Aim: find the share of Se replaced by S at which the band gap of BiSbTeSe2 (R3m) reaches 0.76 eV, within 0.01 eV. Calculations with PBE+D3(BJ) in VASP answer this. Only the settings 0, 25, 50, 75 and 100 % can be computed.

At 50 %, the first run gives 0.73 eV.
Below the target. One point gives no direction. Second run at 100 %: 0.91 eV.
Since the target lies between the results at 50 % and 100 %, the next run is at 75 %. It gives 0.76 eV.
The target 0.76 eV is met within the tolerance. The search ends here.